Question for this entry: which of the 10 sheets that contain selenium reaches an electron affinity of 4.427 eV (within 0.030 eV)? Each candidate gets its own optB88-vdW calculation in SIESTA. The structures are not relaxed at this level. I took them from a PBE+D3(BJ) relaxation done beforehand.

From earlier calculations I already have the band gap of each candidate:

| candidate | form | band gap (eV) |
|---|---|---|
| In2SeS | single layer | 1.8 |
| WSeS | 4 layers | 0.9 |
| Sc2Te2Se | single layer | 0.2 |
| Ga2SeS | 2 layers | 1.8 |
| BiSbTeSe2 | single layer | 1.0 |
| HfSn3Se8 | 2 layers | 0.3 |
| Pt2Se3S | single layer | 0.2 |
| WMoSe4 | 4 layers | 0.9 |
| MoSeS | single layer | 1.6 |
| BiSb3Te4Se2 | 2 layers | 0.5 |

Earlier results for sheets that contain selenium show that those with a larger band gap mostly have a smaller electron affinity. I use this to choose the next candidate.

I started with WMoSe4 and got 4.195 eV. Too low. I moved to BiSb3Te4Se2, whose band gap is smaller (0.5 eV), and got 4.415 eV. Close enough to 4.427 eV. This is the one.